To find out which strain along [0001] under uniaxial stress brought the minimum direct gap of BaCl2 (P-62m) to 4.269 eV (within 0.009 eV), I did a series of calculations in VASP 6.6.1 with PBEsol. The calculations could only be run at -3, -2, -1 and 0 %.

My first run was at 0 %. It gave 4.392 eV. The result from the first run, made at an end setting, was too high. Because no setting existed past that end, the search could only continue in one direction, and −1 % gave 4.333 eV.

The last two runs, joined by a straight line, pointed to about −2.1 %. The closest setting I could use was −2 %, and it gave 4.272 eV. With that run inside the tolerance, the search was complete after three runs.